# Which share of Y replaced by Lu gives Y2Mg (R32) the desired lattice parameter c

We ask at which share of Y replaced by Lu the lattice parameter c of Y2Mg (R32) reaches 16.595 Å, within 0.020 Å. PBEsol calculations in VASP 6.6.1 answer this. Calculations are available only at 0, 25, 50, 75 and 100 %.

Run one uses 0 % and gives 16.755 Å. The search began at an end of the available settings. That result exceeds the target. The next candidate is 25 %, on the only side left. It yields 16.687 Å. The last two runs suggest, by a straight line, about 59 %. The closest setting we can use is 50 %. It yields 16.585 Å. This is within the tolerance of the target, so the search stops.